This section describes a search among 12 crystals of space group Cm that contain arsenic for a formation energy of -0.1436 eV/atom, with a tolerance of 0.0100 eV/atom. Calculations are performed with vdW-DF-cx in SIESTA, one candidate at a time. Values of volume per atom from earlier calculations are given for each candidate in the following table.

| candidate | volume per atom (Å³) |
|---|---|
| Ga2In4Sb2AsP3 | 27.595 |
| Al8Sb3As5 | 25.696 |
| Al2Ga2Sb3As | 28.085 |
| Ga8Sb3As5 | 25.732 |
| AlGa2As2P | 22.634 |
| AlGa2As2N | 18.794 |
| Al2In4Sb2AsP3 | 27.468 |
| AlGa2InSb3As | 29.468 |
| Ga2In2Sb3As | 30.920 |
| In6Sb3As2P | 31.721 |
| GaInSbAs | 29.265 |
| WMoAs2P2 | 16.039 |

For crystals of space group Cm that contain arsenic, it is known from earlier results that a larger volume per atom is mostly accompanied by a higher formation energy. This trend is used to select the next candidate. A first calculation is made for WMoAs2P2, yielding -0.2571 eV/atom. A larger volume per atom is sought in the next candidate because the last result lies below the target. This leads to AlGa2As2N, with 18.794 Å³, which gives -0.4120 eV/atom. Contrary to expectation, AlGa2As2N gives a value further from the target. This indicates that the volume per atom is not all that counts, and further candidates are considered. A larger volume per atom is sought in the next candidate because the last result lies below the target. This leads to Ga2In2Sb3As, with 30.920 Å³, which gives -0.1234 eV/atom. Drawing a straight line through the last two points, the target should sit near a volume per atom of 30.071 Å³. AlGa2InSb3As is nearest among those left, with 29.468 Å³, and comes out at -0.1462 eV/atom. The target is thereby met within the tolerance, and this crystal is taken as the one looked for.